### A target effective hole mass among crystals of space group Amm2 that contain sulfur

For 11 crystals of space group Amm2 that contain sulfur, the question is which one has an effective hole mass of 0.167 mₑ, give or take 0.040 mₑ. The effective hole mass of each candidate is calculated in turn with PBEsol in VASP. The table below lists the minimum direct gap of each candidate, taken from earlier calculations.

| candidate | minimum direct gap (eV) |
|---|---|
| Zn3CdSeS3 | 1.025 |
| BaSrZn2S2O2 | 2.365 |
| Cd2SeSO8 | 2.454 |
| NaLiTa2S6 | 1.512 |
| ZrTiPb2S6 | 0.934 |
| Li5PS4Cl2 | 2.714 |
| Ag5S4NCl2 | 0.824 |
| HfTiPb2S6 | 0.949 |
| Ag5PS4I2 | 1.311 |
| Zn2Cd2Te2SeS | 0.452 |
| Mg3ZnTeSe2S | 0.784 |

Guided by earlier results for crystals of space group Amm2 that contain sulfur, the search assumes that a larger minimum direct gap mostly means a larger effective hole mass.

The search begins with Zn3CdSeS3, which gives 0.324 mₑ.

The result exceeds the target. Moving to a smaller minimum direct gap, the next candidate is Mg3ZnTeSe2S (0.784 eV), which gives 0.429 mₑ.

The result for Mg3ZnTeSe2S moved away from the target, against the rule of thumb, so minimum direct gap is not all that counts. The search goes on. Since the value is above the target, a candidate with a smaller minimum direct gap is chosen: Zn2Cd2Te2SeS, at 0.452 eV. Its result is 0.152 mₑ.

This is the crystal that was looked for, so the search ends here.